Which strain along [0001] under uniaxial stress gives CoNiTe2 (P-3m1) the wanted minimum optical phonon frequency

This search looks for the strain along [0001] under uniaxial stress at which the minimum optical phonon frequency of CoNiTe2 (P-3m1) comes to 88.3 cm⁻¹, within 1.0 cm⁻¹, using PBEsol in SIESTA 5.4.2. The search is limited to the settings -2, -1, 0, +1 and +2 %.

The search begins at -1 %, with a result of 85.6 cm⁻¹. The first result falls short of the target, but one point does not fix the direction. A run at 0 % gives 92.6 cm⁻¹. The search ends without a match. -1 % and 0 % are adjacent settings whose results enclose the target of 88.3 cm⁻¹, but neither lies within the tolerance. The best result comes from -1 %, which gives 85.6 cm⁻¹. Interpolating linearly, the target corresponds to about -0.6 %.